Choice of a crystal with a prescribed electron affinity from films with (001) faces that contain nitrogen

The question here is which of 9 films with (001) faces that contain nitrogen has an electron affinity of 3.45 eV, within 0.10 eV. I calculated the electron affinity for one candidate at a time with PBE in the unnamed plane-wave code.

The table below lists the mean nearest-neighbour distance of each candidate, taken from earlier calculations.

```
candidate      crystal structure                     film  mean nearest-neighbour distance (Å)
Sc3Al2N5(001)                  –  11 Å, Al at the surface                                 2.11
ScAlN2(001)                    –   9 Å, Al at the surface                                 2.07
YSc2N3(001)                 Cmcm                    7.0 Å                                 2.22
YScN2(001)                     –    9 Å, Y at the surface                                 2.25
ScN(001)                       –   9 Å, Sc at the surface                                 2.19
ScInN2(001)                    –   9 Å, In at the surface                                 2.25
Sc3In2N5(001)                  –  11 Å, In at the surface                                 2.25
Y2Sc3N5(001)                   –   11 Å, Y at the surface                                 2.25
SiGeN2O(001)                P2_1                    9.7 Å                                 1.71
```

Earlier results show a tendency among films with (001) faces that contain nitrogen: a larger mean nearest-neighbour distance mostly goes with a smaller electron affinity. This served as a guide for the choice.

A first calculation for SiGeN2O(001) gave 3.92 eV.

To bring the value down, I chose ScAlN2(001), whose mean nearest-neighbour distance is larger at 2.07 Å. Its result was 4.82 eV.

Contrary to the rule, ScAlN2(001) took the value further from the target, which shows that the mean nearest-neighbour distance alone does not decide. With the result too high, a larger mean nearest-neighbour distance was called for, and YScN2(001) (2.25 Å) came next, giving 2.15 eV.

A straight line through the last two results put the target at a mean nearest-neighbour distance of about 2.16 Å. Of the remaining candidates, ScN(001) came nearest (2.19 Å) and gave 3.43 eV.

With this result inside the tolerance, this crystal is the one sought, found after four runs.